**Finding the share of P replaced by Bi that gives PtP2 (Pa-3) a target volume per atom**

At which share of P replaced by Bi does the volume per atom of PtP2 (Pa-3) reach 22.496 Å³, within 0.500 Å³? Calculations with PBEsol in GPAW answer this. Calculations are available only at the following settings: 0, 25, 62.5, 75 and 100 %.

Starting at 0 %, the run gives 15.445 Å³. Starting at an extreme setting gave a value below the target. The remaining candidates therefore all lie on one side, and 25 % is tried next. The result is 17.748 Å³. From the last two runs, a linear estimate gives about 77 %. The closest available setting, 75 %, yields 22.670 Å³. Here the result meets the tolerance, and the search ends.